Selection by effective electron mass within a set of crystals that contain germanium

Using r2SCAN in VASP, we calculated the effective electron mass for one candidate at a time in order to find which of 10 crystals that contain germanium reaches 0.204 mₑ within 0.020 mₑ. The crystal structures used in these calculations had previously been relaxed with PBEsol.

Prior calculations have established the band gap of all the candidates, and we summarise them as follows.

```
candidate              band gap (eV)
Hf2GeSnO8 (Immm)               2.683
Si5GeN8 (R-3m)                 2.990
Mg3SiGe2N6 (P31c)              0.983
ZnGeN2 (R-3m)                  1.245
Nb4Co4SiGe3 (P-43m)            1.232
ZrSiGeSnO8 (Pm)                2.528
SiGe2SnO8 (P2/m)               2.472
Hf4Si2GeSnO16 (P-4m2)          4.362
GeSn3O8 (P2/m)                 1.709
Ti4GeSnO12 (C222)              4.076
```

In previous work on crystals that contain germanium, crystals with a larger band gap were found for the most part to have a larger effective electron mass. This observation informed the order in which candidates were examined.

1. The first candidate, Nb4Co4SiGe3, gave an effective electron mass of 0.250 mₑ.
2. To lower the value, a candidate with a smaller band gap was selected. Mg3SiGe2N6, with 0.983 eV, gave 0.214 mₑ.

This crystal thus satisfies the target of 0.204 mₑ and concludes the search.